Searching crystals of space group R-3m for a target density

Target: a density of 3.4 g/cm³ ± 0.1 g/cm³, among 12 crystals of space group R-3m. Each density is calculated individually with r2SCAN in the unnamed code.

The mean atomic mass of each candidate is already known:

<table>
<tr><th>candidate</th><th>mean atomic mass (u)</th></tr>
<tr><td>MgCdO2</td><td>42.18</td></tr>
<tr><td>BaSrO2</td><td>64.24</td></tr>
<tr><td>ScVN2</td><td>30.98</td></tr>
<tr><td>LiInSe2</td><td>69.93</td></tr>
<tr><td>AlCuS2</td><td>38.66</td></tr>
<tr><td>Sr3P2O8</td><td>34.83</td></tr>
<tr><td>LiScS2</td><td>29.00</td></tr>
<tr><td>GaSb</td><td>95.74</td></tr>
<tr><td>CoNiSi4</td><td>38.33</td></tr>
<tr><td>ScSiO</td><td>29.68</td></tr>
<tr><td>PtRh</td><td>149.00</td></tr>
<tr><td>SrNiF6</td><td>32.54</td></tr>
</table>

Among crystals of space group R-3m, a higher mean atomic mass has mostly gone with a higher density in earlier results. The search uses this to pick candidates.

The first candidate is LiScS2, with a density of 2.7 g/cm³. Since the value is too low, we choose Sr3P2O8, whose mean atomic mass is higher at 34.83 u. The result is 4.5 g/cm³. Too high. The next candidate, ScSiO, has a lower mean atomic mass of 29.68 u and gives 3.4 g/cm³. The search therefore ends here, with this crystal as the one sought.